The question was which of 10 films with (110) faces would give an electron affinity of 1.8 eV, with a tolerance of 0.1 eV. Candidates were calculated one after the other with HSE06@PBE in GPAW. The crystal structures had been relaxed beforehand with PBE.

The band gap of each candidate was already known from earlier calculations and is listed below.

| candidate | crystal structure | film | band gap (eV) |
|---|---|---|---|
| Al2Ga2PN3(110) | Fmm2 | 9.5 Å | 1.7 |
| K2SiF6(110) | Fm-3m | 8.8 Å | 8.8 |
| Na2BrF(110) | P4/mmm | 14.0 Å | 5.9 |
| SiSnC2(110) | I-42d | 10.1 Å | 1.2 |
| AlInSbAs(110) | P222_1 | 13.1 Å | 1.3 |
| Ga2O3(110) | C2/m | 6.0 Å | 3.9 |
| BN(110) | zinc blende | 12.8 Å | 4.0 |
| NaCl(110) | rock salt | 12.1 Å | 5.6 |
| In2SbP(110) | – | 9 Å, P at the surface | 0.8 |
| HfSnO4(110) | C2/m | 11.3 Å | 4.1 |

Among films with (110) faces, earlier results indicated that the electron affinity was mostly smaller where the band gap was larger. The search was guided by this. The calculation for the first candidate, AlInSbAs(110), gave 3.9 eV. With the result too high, we chose NaCl(110), whose band gap of 5.6 eV was larger. Its calculation gave 1.7 eV. This crystal met the requirement, and no further candidates were checked.